We have 12 silicon-doped crystals and want the one whose maximum gap near the Fermi level is 2.14 eV, give or take 0.09 eV. Each candidate is calculated separately with PBE in VASP. Earlier calculations give the following distances to the site's neighbours for the candidates:

| candidate | crystal structure | defect | mean distance to neighbours (Å) |
|---|---|---|---|
| Al2Ga2P3N | C2 | Si-doped, cell of 32 atoms | 2.376 |
| Ga2CdO4 | spinel | Si-doped, cell of 28 atoms | 1.851 |
| Sb2Te2S | – | Si-doped, sheet, cell of 30 atoms | 2.808 |
| Al3B2As3P2 | R3m | Si-doped, cell of 30 atoms | 1.996 |
| GaAlP2 | P3m1 | Si-doped, cell of 36 atoms | 2.305 |
| Ge3N4 | P6_3/m | Si-doped, cell of 28 atoms | 1.760 |
| AlGaAg2Te4 | I-4 | Si-doped, cell of 32 atoms | 2.619 |
| ScGa2InO6 | R3 | Si-doped, cell of 40 atoms | 1.873 |
| In2CdO4 | spinel | Si-doped, cell of 28 atoms | 1.871 |
| BP | zinc blende | Si-doped, cell of 54 atoms | 2.017 |
| AlBO3 | R-3c | Si-doped, cell of 40 atoms | 1.654 |
| TaInO4 | Cmmm | Si-doped, +2% biaxial strain in the (100) plane, cell of 24 atoms | 1.932 |

For silicon-doped crystals, previous results suggest that the distance to the site's neighbours and the maximum gap near the Fermi level tend to move in opposite directions. So a candidate with a larger distance to the site's neighbours is likely to have a smaller maximum gap near the Fermi level. For Si-doped Al2Ga2P3N, the first one tried, the maximum gap near the Fermi level is 0.21 eV. We are below the target, so I chose Si-doped Ge3N4, which has a smaller distance to the site's neighbours (1.760 Å). The calculation gives 2.08 eV. So this crystal is the one, found after two runs.